Which of 9 crystals of space group Pmmm has a mean nearest-neighbour distance of 2.56 Å, within 0.02 Å? To find out, I calculated the mean nearest-neighbour distance of the candidates one at a time with PBE in the unnamed plane-wave code. For all candidates the mean atomic mass was already available, as follows:

\begin{tabular}{lr}
\hline
candidate & mean atomic mass (u) \\
\hline
SiGeO4 & 27.45 \\
Ti2NbRu4W & 97.09 \\
Zn2NiCu & 63.25 \\
FeNiPdPt & 104.01 \\
Cd3Pb3Te5S & 135.74 \\
ZnInCuSb2 & 97.45 \\
TiVSi2 & 38.74 \\
Al7Cu4Ru & 45.34 \\
BaSrHfTiO6 & 54.73 \\
\hline
\end{tabular}

To choose the next candidate, I relied on earlier results for crystals of space group Pmmm: those with a higher mean atomic mass mostly show a larger mean nearest-neighbour distance. The search began with Al7Cu4Ru, which gave 2.52 Å. The result being too low, the next candidate was BaSrHfTiO6, which has a higher mean atomic mass (54.73 u). It gave 2.18 Å. The value for BaSrHfTiO6 departed from the target rather than approaching it. The mean atomic mass therefore cannot be all that matters, but the search continued. To bring the value up, the next crystal needed a higher mean atomic mass. I took Ti2NbRu4W, with 97.09 u, and the result was 2.66 Å. The result being too high, the next candidate was Zn2NiCu, which has a lower mean atomic mass (63.25 u). It gave 2.56 Å. This is the crystal sought. The search took four runs in total.